Question: which of 9 crystals of space group I-42m has a formation energy of -1.0198 eV/atom, within 0.0200 eV/atom? The formation energy is calculated for one candidate at a time with PET-OMat-S in UPET 0.3.1. Known values of mean atomic mass for all candidates are given in the following table.

```
candidate	mean atomic mass (u)
In2CdSiAs4	83.7
Cu3SbSe4	78.5
Al3Co4SiGe4	52.9
Au3AsSe4	122.7
NaAg2PS4	49.7
Zn2GaCuSe4	72.5
ZnCu2GeTe4	96.9
Al2GaBN4	23.8
MgCd2HgS4	72.2
```

Guided by earlier results for crystals of space group I-42m, where a higher mean atomic mass mostly came with a higher formation energy, the search picks candidates accordingly.

Starting with Al3Co4SiGe4 gives a formation energy of -0.2623 eV/atom. With the result too high, the search moves to Al2GaBN4, whose mean atomic mass is 23.8 u, a lower value. It yields -1.0226 eV/atom. Since this crystal fits, the search stops after two runs.